# How the density of AgBr (rock salt) depends on share of Ag replaced by Na: status of the search

I am looking for the share of Ag replaced by Na at which the density of AgBr (rock salt) comes to 3.42 g/cm³ (within 0.20 g/cm³), using PBEsol in GPAW 26.7.0. For this question I am limited to the settings 0, 50, 75 and 100 %, and I cannot place runs between them.

At 50 % I get 5.02 g/cm³. The value is too high so far. With only one point the direction is unknown, so next I calculated at 75 % and got 4.15 g/cm³. A straight line through the last two runs reaches the target at about 96 %. The nearest available setting is 100 %, which gives 3.28 g/cm³. This meets the target within the tolerance, so I concluded the search after three runs.